We want the pressure at which AlN (wurtzite) has a c-axis lattice thermal conductivity at 300 K of 328.42 W/(m K). A deviation of up to 8.00 W/(m K) is acceptable. The calculations use PBEsol in GPAW. The allowed settings are 0, 5, 10 and 20 GPa, and no others.

The first run is at 20 GPa. It gives 448.25 W/(m K). The first setting lies at the end of the range. Its value is too high. So the search continues on the one side that is left, with 5 GPa. This gives 333.45 W/(m K). That is close enough to 328.42 W/(m K). No further run is needed.